# Finding the strain along [010] under uniaxial stress that gives VNiTe4 (P2_1/m) the wanted uniaxial stress

The question is at which strain along [010] under uniaxial stress the uniaxial stress of VNiTe4 (P2_1/m) reaches -0.6 GPa, within 0.1 GPa. I answered it with PBEsol calculations in VASP 6.6.1. We can only run at -2.4, -1.2, +1.2 and +2.4 %, which means the closest match among those is the best we can report.

First run: +2.4 %, giving 1.1 GPa.

As the value is too high and more stretching needs more tensile stress, the search shifts to -1.2 %. That run gave -0.6 GPa.

Good enough, as it's inside the tolerance, and the search ends there.